Which value of the share of N replaced by Si gives AcN (wurtzite) the required lattice parameter a

We want the share of N replaced by Si that brings the lattice parameter a of AcN (wurtzite) to 4.290 Å, with a tolerance of 0.004 Å. To find it, we run calculations with r2SCAN in the unnamed code at several settings. Keep in mind that results can be obtained for 0, 5.56, 8.33 and 16.67 % only, so those are the settings we can check.

The first run, at 5.56 %, gives 4.312 Å. Too high so far. To see which way the value moves, we make a second run at 16.67 %, which gives 4.369 Å.

From the last two results, a straight line suggests about 1.3 %. So we try 0 %, the nearest available setting. The result is 4.287 Å. That is close enough. The setting 0 % gives 4.287 Å, and the target of 4.290 Å is met after three runs.